### Finding a crystal with a target minimum direct gap among crystals that contain molybdenum

Our target is a minimum direct gap of 1.62 eV, with a tolerance of 0.05 eV, somewhere among 10 crystals that contain molybdenum. We calculate the candidates one by one with vdW-DF-C09 in SIESTA 5.4.2. The following table gives the formation energy for each candidate, as obtained in earlier calculations.

```
candidate,formation energy (eV/atom)
CdMoSiO6 (P312),-2.252
MoTe2 (P6_3/mmc),-0.198
WMoO4 (P-6m2),-2.186
Mo2TeSe2S (P3m1),-0.633
WMoTe2S2 (Cm),-0.552
WMoO6 (Pm),-2.184
Tl2MoO6 (P-31m),-1.248
MoTeSe (Pm),-0.409
Al2MoO6 (P-31m),-2.716
HfCdMoO6 (P312),-2.550
```

To choose the next candidate, the workflow relies on earlier results for crystals that contain molybdenum: in these, a higher formation energy mostly comes with a smaller minimum direct gap.

1. We start with Tl2MoO6, which gives 0.93 eV.
2. Since the value is too low, we pick HfCdMoO6, whose formation energy is lower at -2.550 eV/atom. The calculation gives 2.26 eV.
3. A linear estimate based on the last two results points to a formation energy of about -1.923 eV/atom. The nearest candidate still available is WMoO6, with -2.184 eV/atom. It gives 2.14 eV.

For a target of 1.62 eV, the results so far and the search rule place the required formation energy between -2.184 eV/atom and -1.248 eV/atom. None of the candidates not yet tried has a formation energy in that window, so the search ends without a match after three runs. The best result was 2.14 eV, found for WMoO6.